The task is to find the share of Te replaced by Se at which the volume per atom of CdTe (wurtzite) reaches 32.62 Å³, within 0.30 Å³. Each run is a PBEsol calculation in Quantum ESPRESSO. Only the settings 0, 25, 50, 75 and 100 % are supported for runs.

The first run, at 50 %, gives 31.22 Å³. With one result too low and no direction known, the next run goes to 0 %. It gives 34.36 Å³. Drawing a straight line through the last two results puts the target near 28 %. The next run uses 25 % and gives 32.78 Å³. The target of 32.62 Å³ is met within the tolerance after three runs.